Looking through crystals of space group I4/mmm that contain nitrogen for the right Debye temperature

The search ran over 9 crystals of space group I4/mmm that contain nitrogen, looking for a Debye temperature of 609.8 K within 10.0 K. Candidates were calculated one after another with SevenNet-l3i5 in SevenNet.

Here is the volume per atom for each candidate, as known from earlier calculations.

```
candidate,volume per atom (Å³)
YSc2N3,12.731
Sc2InN3,12.031
Sc2GaN3,11.064
Zr2HfN3,12.072
Sc4GaN5,11.257
YSc2AlN4,11.765
Sc4AlN5,10.998
YSc2InN4,12.835
Ti3C2N,10.050
```

Among crystals of space group I4/mmm that contain nitrogen, earlier results showed a larger volume per atom mostly going with a lower Debye temperature, and that guided which candidate we picked.

Our first calculation was for Sc4GaN5 and gave a Debye temperature of 761.7 K.

Since the result was above the target, we moved to a larger volume per atom and took Zr2HfN3 (12.072 Å³), which gave 527.4 K.

From the last two results, a straight line gave about 11.785 Å³ as the volume per atom to aim for. Among the remaining crystals YSc2AlN4 was closest, at 11.765 Å³, and it gave 740.1 K.

Going by a straight line through the two latest results, we wanted a volume per atom near 11.953 Å³. That pointed to Sc2InN3, with 12.031 Å³, which gave 630.3 K.

We stopped the search without a match. Going by the rule that guided it and what we had already computed, the volume per atom had to land between 12.031 Å³ and 12.072 Å³ to reach 609.8 K. No candidate we hadn't tried yet sat in that window. Of everything we ran, Sc2InN3 came closest, with 630.3 K.